# Strain along [001] under uniaxial stress needed for a chosen mean nearest-neighbour distance in CdS (zinc blende)

The question is which strain along [001] under uniaxial stress gives CdS (zinc blende) a mean nearest-neighbour distance of 2.516 Å, within 0.001 Å. It was answered by calculations with Stillinger-Weber in LAMMPS. Bear in mind that we can only look at -3, -1.5, 0, +1.5 and +3 %, since those are the settings for which runs can be done here.

The first run, at 0 %, gives 2.527 Å. The value so far is too high. Since stretching a crystal usually moves its atoms apart, the next setting to try is −1.5 %, which gives 2.521 Å. From the last two runs, a linear estimate places the target at about −2.7 %. At −3 %, the closest available setting, the result is 2.516 Å. That meets the target within the tolerance, which ends the search after three runs.

All runs mentioned so far are collected in the following table, in the order they were carried out.

| strain (%) | mean nearest-neighbour distance (Å) |
|---|---|
| 0 | 2.527 |
| −1.5 | 2.521 |
| −3 | 2.516 |